### A hunt through crystals that contain tungsten for a given formation energy

Candidate by candidate, r2SCAN calculations in VASP test 10 crystals that contain tungsten for a formation energy within 0.02 eV/atom of −0.35 eV/atom.

Earlier work has calculated the mean nearest-neighbour distance for all candidates. The table lists them.

```
candidate         mean nearest-neighbour distance (Å)
Cr3W2N5 (P-6m2)                                  2.08
HfWCN (P3m1)                                     2.21
HfW7N8 (Cmmm)                                    2.11
ZrHfW2C4 (C2/m)                                  2.22
Mg6WTeO12 (R-3)                                  1.95
TiTa2W2C5 (Imm2)                                 2.19
NbW3 (R-3m)                                      2.76
Pt2W (I4/mmm)                                    2.74
Pt2WMo (Pm)                                      2.74
NbAl10W (R-3)                                    2.71
```

For crystals that contain tungsten, earlier results link the two properties: where the mean nearest-neighbour distance is larger, the formation energy is mostly higher too. That pattern steers the search.

HfW7N8 goes first, with a formation energy of −0.10 eV/atom. That is too high, so we pick a crystal with a smaller mean nearest-neighbour distance: Mg6WTeO12, with 1.95 Å. It gives −2.60 eV/atom. A linear estimate places the target at a mean nearest-neighbour distance of about 2.09 Å. The candidate nearest to that is Cr3W2N5, at 2.08 Å, and it gives −0.35 eV/atom. That matches the target of −0.35 eV/atom, and the search ends after three runs.